# Finding a crystal of chosen change in volume per atom among molybdenum-doped crystals that contain vanadium

Among 9 molybdenum-doped crystals that contain vanadium, the task is to find a crystal whose change in volume per atom is −0.96 % to within 0.09 %. The change in volume per atom is calculated with PET-MAD-S 1.6, in UPET 0.3.1, candidate by candidate.

Earlier calculations supply the distance to the site's neighbours for the candidates, tabulated here.

```
candidate  crystal structure                      defect  mean distance to neighbours (Å)
VO                 rock salt  Mo-doped, cell of 32 atoms                            2.395
V3Si                   Pm-3n  Mo-doped, cell of 32 atoms                            2.741
ZrV2             cubic Laves  Mo-doped, cell of 24 atoms                            2.998
VAlC2                   P3m1  Mo-doped, cell of 32 atoms                            2.049
V3Ni                   Pm-3n  Mo-doped, cell of 32 atoms                            2.720
TaNbVC3                 P3m1  Mo-doped, cell of 24 atoms                            2.180
Zr3VC4                 Pm-3m  Mo-doped, cell of 32 atoms                            2.339
VC                 rock salt  Mo-doped, cell of 32 atoms                            2.117
TaV2             cubic Laves  Mo-doped, cell of 24 atoms                            2.953
```

Earlier results for molybdenum-doped crystals that contain vanadium show that those with a larger distance to the site's neighbours mostly have a smaller change in volume per atom, which guides the choice.

Starting with Mo-doped VAlC2, the calculated change in volume per atom is 0.73 %.

As the value is above the target, Mo-doped VO is chosen next for its larger distance to the site's neighbours of 2.395 Å. It yields 4.61 %.

Against the rule of thumb, Mo-doped VO lands further from the target. The distance to the site's neighbours alone does not decide the outcome, and the search goes on. As the value is above the target, Mo-doped ZrV2 is chosen next for its larger distance to the site's neighbours of 2.998 Å. It yields −2.25 %.

A linear estimate from the last two results places the target near a distance to the site's neighbours of 2.885 Å. The closest remaining candidate is Mo-doped TaV2, at 2.953 Å, which gives −0.99 %.

The search ends with this crystal, which meets the target after four runs.